Screening crystals of space group P2/m that contain nitrogen for a target transverse speed of sound

The question is which of 14 crystals of space group P2/m that contain nitrogen has a transverse speed of sound of 4.8 km/s, within 0.1 km/s. The transverse speed of sound is calculated for one candidate at a time with PBEsol in VASP 6.6.1.

Values of mean nearest-neighbour distance known from earlier calculations are listed below for each candidate:

| candidate | mean nearest-neighbour distance (Å) |
|---|---|
| YSc2AlN4 | 2.21 |
| YScAlInN4 | 2.20 |
| Sc2AlInN4 | 2.17 |
| Y2ScInN4 | 2.33 |
| Sc2AlGa3N6 | 2.12 |
| Y3Sc2InN6 | 2.32 |
| YScIn2N4 | 2.30 |
| Y2Sc2AlInN6 | 2.26 |
| YAl2InN4 | 2.14 |
| Y2AlInN4 | 2.25 |
| Y2ScGaN4 | 2.25 |
| ScAlIn2N4 | 2.19 |
| SrCaBrN | 2.66 |
| YScInN3 | 2.31 |

Earlier results for crystals of space group P2/m that contain nitrogen indicate that those with a larger mean nearest-neighbour distance mostly have a lower transverse speed of sound, and the choice was guided by this. Y3Sc2InN6 was calculated first and gives 4.5 km/s. To bring the result up, Y2AlInN4 was tried, having a smaller mean nearest-neighbour distance of 2.25 Å. It gives 3.8 km/s. With Y2AlInN4, the value moved away from the target, which the rule of thumb did not predict. Mean nearest-neighbour distance therefore does not account for everything, and more candidates are tried. As the result is below the target, Sc2AlGa3N6 was chosen next for its smaller mean nearest-neighbour distance (2.12 Å). This gives 4.8 km/s. This is therefore the crystal that was being looked for, with the target of 4.8 km/s met within tolerance.